Using PBE in VASP, we searched for the pressure giving a minimum optical phonon frequency of 34 cm⁻¹ for ZnHgS2 (R3m), to within 1 cm⁻¹. The search was limited to the settings for which runs were possible, namely 0, 2, 4 and 6 GPa.

A first run at 0 GPa gave 39 cm⁻¹.
Because the first run, at an extreme setting, already gave a value that was too high, the search could only move in one direction. 2 GPa came next and gave 37 cm⁻¹.
The last step went the right way but not far enough, so the next run was at 6 GPa. It gave 28 cm⁻¹.
A straight line through the last two runs reached the target at about 3.3 GPa. The nearest available setting was 4 GPa, which gave 32 cm⁻¹.
No available setting reached the target of 34 cm⁻¹ within the tolerance. It lay between the results for the neighbouring settings 2 GPa and 4 GPa, of which 4 GPa was closer at 32 cm⁻¹. Drawing a straight line between the two gave about 3.2 GPa.